The task: find the biaxial strain in the (001) plane at which the Fermi velocity of LiInTeO (Pmm2) comes to 4.49 ×10⁵ m/s, within 0.04 ×10⁵ m/s. The runs use LDA in VASP. Only a limited set of settings is available. It consists of -1.6, -0.8, 0, +0.8 and +1.6 %.

The search begins at −0.8 %, with a result of 4.85 ×10⁵ m/s.

The result is too high. One run says nothing about direction. So −1.6 % is tried. The result is 5.03 ×10⁵ m/s.

Next comes a linear estimate. The last two runs point to about +0.80 %. At +0.8 %, the closest setting, the result is 4.47 ×10⁵ m/s.

Close enough. The target of 4.49 ×10⁵ m/s is reached, and the search ends after three runs.